Calculations with PBEsol in the unnamed code are used to find at which biaxial strain in the (0001) plane the density of Si3As4 (P31c) comes to 4.233 g/cm³, within 0.010 g/cm³. The available settings are -3.6, -2.4, -1.2 and 0 %. No other settings can be run.

A first calculation at 0 % yields 4.014 g/cm³. The last result is too low, and stretching a crystal usually lowers its density. The next setting is -1.2 %. It yields 4.083 g/cm³. A linear estimate from the last two runs puts the target near -3.8 %. We run at -3.6 %, the closest setting, and get 4.232 g/cm³. The target is met within the tolerance, and the search is complete.